One by one, 10 crystals that contain carbon can be calculated with GLLB-SC in GPAW 26.7.0. The question is which of them has a band gap of 1.249 eV, within 0.300 eV. The atomic positions and cell shapes were taken from LDA relaxations done beforehand.

We already have the mean atomic mass of each crystal, as listed here.

```
candidate,structure,mean atomic mass (u)
Fe3RuC4,R3,39.58
HfSi7C8,P3m1,29.45
CO2,Fd-3m,14.67
Si2CO6,C2,18.24
Si7PbC8,P3m1,31.24
SnH5CI3N2,Amm2,45.37
Si7GeC8,P3m1,22.83
SnH5CI2BrN2,Pm,41.46
HfSiC2,P3m1,57.65
ZrSi7C8,P3m1,23.99
```

Among crystals that contain carbon, a higher mean atomic mass has mostly gone with a smaller band gap in earlier results, and the search uses this to pick candidates.

Calculated first, Fe3RuC4 yields a band gap of 0.489 eV. The value is below the target, so the next choice is Si7PbC8, with a lower mean atomic mass of 31.24 u, and it gives 0.715 eV. The result is too low. Aiming higher, we pick a candidate with a lower mean atomic mass, namely HfSi7C8 with 29.45 u, and obtain 1.891 eV. Si7PbC8 gave the closest result, 0.715 eV, but it does not settle the question. The runs so far and the rule guiding the search suggest that the crystal in question would have a mean atomic mass from 29.45 u to 31.24 u. No untried candidate falls within those bounds, so the search ends here without a hit.